Matching a chosen effective hole mass within crystals of three elements

Which of 13 crystals of three elements has an effective hole mass of 0.24 mₑ, to within 0.04 mₑ? The effective hole mass is calculated with vdW-DF-C09 in SIESTA 5.4.2, one candidate at a time. The band gap of every candidate is already known from earlier calculations. The values are these.

```
candidate         structure  band gap (eV)
Al4SbAs3               Amm2            0.8
PbTiO3     cubic perovskite            1.6
GaIn4P5                 I-4            0.7
Sr2SiO4              I4/mmm            4.2
Ga2TeSe              P6_3mc            0.3
Cd5SeS4                 R3m            0.8
BiSeS                  C2/m            0.6
VGaO4                  Cmmm            0.4
BiSeCl                 Pnma            1.5
ZrHfSe4               P-4m2            0.3
In2MoO6               P-31m            1.9
Al5As2P3                R3m            1.3
YGaO3      cubic perovskite            2.7
```

Among crystals of three elements, a larger band gap has mostly gone with a larger effective hole mass in earlier results. The search uses this as a guide, within crystals of three elements.

The search starts with PbTiO3, whose effective hole mass comes out at 0.42 mₑ. Too high. The next candidate should have a smaller band gap, so Al5As2P3 (1.3 eV) is tried. It gives 0.35 mₑ. Above the target, so the search moves to a smaller band gap. Al4SbAs3, with 0.8 eV, gives 0.23 mₑ. This is the crystal in question, and the search ends.